### Strain along [0001] under uniaxial stress as a control parameter for the transverse strain of GaIn3O6 (R3)

For GaIn3O6 (R3), the strain along [0001] under uniaxial stress is sought at which the transverse strain comes to 0.29 %, with a tolerance of 0.06 %. The runs are PET-MAD-S 1.6 calculations performed in UPET. Calculations can be carried out only at -2.4, -1.2, +1.2 and +2.4 %.

The search begins at -2.4 %, where the value is 0.58 %. The current value is too high. It is known that a crystal that is stretched in one direction usually shrinks across it. The search therefore moves to -1.2 %, which yields 0.29 %. The result is within the tolerance, so the search is complete after two runs.